Matching a wanted band gap within a set of crystals that contain zinc

Which of these 16 crystals that contain zinc has a band gap of 2.67 eV, within 0.10 eV? To find out, we calculate the band gap candidate by candidate, with PBE in Quantum ESPRESSO. We take the crystal structures as relaxed earlier with PBEsol.

We already know the mean atomic mass of each crystal, and the table gives these values.

```json
[
  {"candidate": "Mg2ZnO3", "structure": "P-3m1", "mean atomic mass (u)": 27},
  {"candidate": "MgZn2CdO4", "structure": "Cm", "mean atomic mass (u)": 41},
  {"candidate": "Zn2NCl", "structure": "P-4m2", "mean atomic mass (u)": 45},
  {"candidate": "Mg2Zn2Te3Se", "structure": "Pm", "mean atomic mass (u)": 80},
  {"candidate": "ZnNi2Cu", "structure": "Heusler", "mean atomic mass (u)": 62},
  {"candidate": "ZnGeN2", "structure": "P3m1", "mean atomic mass (u)": 42},
  {"candidate": "Zn2GaAgS4", "structure": "Pmn2_1", "mean atomic mass (u)": 55},
  {"candidate": "ZnCu2GeSe4", "structure": "I-4", "mean atomic mass (u)": 73},
  {"candidate": "Zn2SiO4", "structure": "spinel", "mean atomic mass (u)": 32},
  {"candidate": "KZnF3", "structure": "cubic perovskite", "mean atomic mass (u)": 32},
  {"candidate": "Zn3WN4", "structure": "Pmn2_1", "mean atomic mass (u)": 55},
  {"candidate": "TiZnPd2", "structure": "Heusler", "mean atomic mass (u)": 82},
  {"candidate": "ZnCd2Te3", "structure": "I-4m2", "mean atomic mass (u)": 112},
  {"candidate": "Zn2TeSe", "structure": "P3m1", "mean atomic mass (u)": 84},
  {"candidate": "TiZn3", "structure": "Cu3Au type", "mean atomic mass (u)": 61},
  {"candidate": "ZnCd5Se6", "structure": "R3", "mean atomic mass (u)": 92}
]
```

To choose among the candidates, we use a trend seen in earlier results for crystals that contain zinc: those with a higher mean atomic mass mostly show a smaller band gap.

Our starting candidate is ZnGeN2. Its band gap turns out to be 0.00 eV. That lies below the target, so we look for a lower mean atomic mass. The choice is Zn2SiO4, whose mean atomic mass is 32 u, and the result is 2.64 eV. Since this falls within the tolerance, this crystal is the answer, found after two runs.